This part looks for a crystal among 14 crystals of space group Cm whose mean nearest-neighbour distance is 2.0977 Å, with a tolerance of 0.0300 Å. Candidates are calculated one after the other with PET-MAD-S 1.6, using UPET 0.3.1.

The table below lists the known mean atomic mass for each of the candidates.

| candidate | mean atomic mass (u) |
|---|---|
| NiPd7B4 | 71 |
| Al3In4BN8 | 41 |
| Ga5AsP2N2 | 51 |
| Al2GaIn2N5 | 42 |
| GaBPN | 31 |
| Ti2RuWO8 | 42 |
| ZnHg2Te2S | 126 |
| ZrTa2Nb3N6 | 68 |
| In6Sb5As | 114 |
| Zr3HfSi8 | 56 |
| GaInAsN | 68 |
| AlB3As2N2 | 30 |
| AlGa2In3N6 | 50 |
| Mg3Zn2Cd4Se9 | 76 |

Previous results for crystals of space group Cm indicate that the mean nearest-neighbour distance is mostly larger where the mean atomic mass is higher. This relation guided the search.

Starting with AlB3As2N2, the mean nearest-neighbour distance comes out as 1.7757 Å. Since the result is below the target, a crystal with a higher mean atomic mass is chosen next. This is Zr3HfSi8, whose mean atomic mass is 56 u, and it gives 2.5644 Å. The last two results give a straight line. The target lies at a mean atomic mass of about 41 u. Of the candidates left, Al3In4BN8 is closest (41 u). It gives 1.8801 Å. The result lies below the target, so Ga5AsP2N2 is tried next, as its mean atomic mass is higher (51 u). It gives 2.0932 Å. This result is close enough to the target of 2.0977 Å, so the search ends with this crystal after four runs.